## Matching a chosen transverse speed of sound within crystals that contain niobium

This search goes through 10 crystals that contain niobium one at a time, calculating the transverse speed of sound with PBEsol in the unnamed code, until one reaches 3.11 km/s within 0.07 km/s.

The mean atomic mass is available for all the candidates, as follows.

| candidate | structure | mean atomic mass (u) |
|---|---|---|
| NbAlPC | P3m1 | 41 |
| Ta3Nb2N5 | P-6m2 | 80 |
| Nb5VNi2 | P-4m2 | 79 |
| TiNbAl6 | Cmmm | 38 |
| Nb4W5 | P-3m1 | 143 |
| Zr3NbO8 | Pmmm | 41 |
| Nb2AsP | P-6m2 | 73 |
| Nb6CoRh | Pm-3 | 90 |
| NbWSi2Ge2 | Cmmm | 80 |
| ZrNbCN | I4_1md | 53 |

The choice is steered by earlier results for crystals that contain niobium, in which mean atomic mass and transverse speed of sound mostly move in opposite directions, a higher mean atomic mass going with a lower transverse speed of sound.

Starting with ZrNbCN: 4.89 km/s. Too high. Moving to a higher mean atomic mass, we try Nb4W5 (143 u), which gives 2.62 km/s. The value falls short, so we pick Nb6CoRh, with a lower mean atomic mass of 90 u. Result: 3.14 km/s. This crystal meets the target of 3.11 km/s, so no further candidates need checking.